# Controlling the density of Co2SiGe (P2_1) through the strain along [100] under uniaxial stress

To locate the strain along [100] under uniaxial stress giving a density of 7.731 g/cm³ (within 0.009 g/cm³) for Co2SiGe (P2_1), a series of PBE calculations was run in GPAW. The grid of settings comprised 0, +1.5, +3 and +4.5 % only.

The initial setting was 0 %, giving 7.752 g/cm³. The value obtained so far was too high. Since stretching a crystal usually lowers its density, the next run used +3 %, which gave 7.660 g/cm³. Since the results at 0 % and +3 % bracketed the target, +1.5 % was chosen next and gave 7.707 g/cm³. Although the target of 7.731 g/cm³ fell between the results of the adjacent settings 0 % and +1.5 %, neither was within the tolerance. The nearest result was 7.752 g/cm³, obtained with 0 %. Interpolating linearly gave an estimate of about +0.7 % for the target.